At which strain along [010] under uniaxial stress does the density of states near the Fermi level of Ti2As3P2I3 (Cm) reach 0.391 states/eV per atom, within 0.002 states/eV per atom? We answer this with PBE+D3(BJ) calculations in VASP 6.6.1. Runs can be performed at -3, -1.5, 0, +1.5 and +3 %, but not at any intermediate setting.

Our first run is at 0 % and gives 0.415 states/eV per atom. That is above the target. A second run, at +1.5 %, gives 0.449 states/eV per atom and shows the direction. The last two runs suggest, on a straight line, a setting of about -1.1 %. We use -1.5 % and get 0.397 states/eV per atom. The last step went the right way but not far enough, so we go on to -3 %, which gives 0.391 states/eV per atom. This is within the tolerance, so the search ends here after four runs.